Search over biaxial strain in the (0001) plane for a chosen mean nearest-neighbour distance in CuHClF (R3m)

Runs with PET-MAD-S 1.6+D3(BJ) in UPET 0.3.1 are used to find the biaxial strain in the (0001) plane at which CuHClF (R3m) has a mean nearest-neighbour distance of 1.557 Å, to within 0.001 Å. Calculations are available only at the following settings: -1, 0, +1 and +2 %.

At -1 %, the first run yields 1.541 Å. It is known that stretching a crystal usually moves its atoms apart. With the current value too low, the next run therefore uses +1 % and returns 1.552 Å. The last two runs, joined by a straight line, point to about +1.9 %. The nearest setting that can be used is +2 %, giving 1.557 Å. As this falls within the tolerance, the search is complete.